### Selecting among crystals that contain phosphorus by transverse speed of sound

Using PET-OMAD-S in UPET, we calculate the transverse speed of sound of 11 crystals that contain phosphorus one by one until we find a value within 0.09 km/s of 4.91 km/s. The table below gives the known mean atomic mass of each candidate.

```
candidate             mean atomic mass (u)
Al5As3P2 (Cm)                         42.2
Ga3As2P (Imm2)                        65.0
In4Sb3P (Pmm2)                       106.9
Y4Sb2AsP (P2/m)                       88.1
Al6SbAsP4 (C222)                      40.2
Sr3Zn6Sb3As2P (P31m)                  80.1
AlGa2As2P (I-4m2)                     57.9
CaPd2P2 (Fmmm)                        63.0
Al2GaP2N (Imm2)                       33.3
Al3In3PN5 (P3m1)                      43.9
InB4P5 (Cm)                           31.3
```

In earlier results for crystals that contain phosphorus, candidates with a higher mean atomic mass mostly showed a lower transverse speed of sound. That trend guides the selection here. The first candidate is Al3In3PN5, and its transverse speed of sound comes out at 2.19 km/s. Since the value is too low, the next choice is InB4P5, whose mean atomic mass of 31.3 u is lower. It yields 4.93 km/s. That meets the requirement, and this crystal is the one the search was after. The search took two runs.